# Young's modulus screening across crystals that contain lanthanum

Calculations with PBE+D3 in CP2K, done one candidate at a time, were used to find which of 10 crystals that contain lanthanum has a Young's modulus of 8.8 GPa, within 2.0 GPa.

Earlier calculations give the following volumes per atom for the candidates:

```
candidate,volume per atom (Å³)
LaPb3 (Cu3Au type),30.01
LaIn3 (Cu3Au type),26.84
LaAs (NiAs type),30.00
LaAs (rock salt),29.13
LaAs (P6_3/mmc),35.61
LaSn3 (Cu3Au type),27.78
LaAs (zinc blende),39.12
LaHg (CsCl type),29.03
NaLaPI (P4/mmm),29.43
LaBi3 (Cu3Au type),31.26
```

The choice is guided by earlier results for crystals that contain lanthanum, where a larger volume per atom mostly came with a lower Young's modulus.

The calculated Young's modulus of LaPb3, the first candidate, is 54.3 GPa.

Above target, so the next candidate has a larger volume per atom: LaAs (P6_3/mmc) at 35.61 Å³. It gives 31.4 GPa.

Since the value is too high, a larger volume per atom is needed. LaAs (zinc blende), with 39.12 Å³, gives 9.5 GPa.

This crystal meets the target within the tolerance. Total: three runs.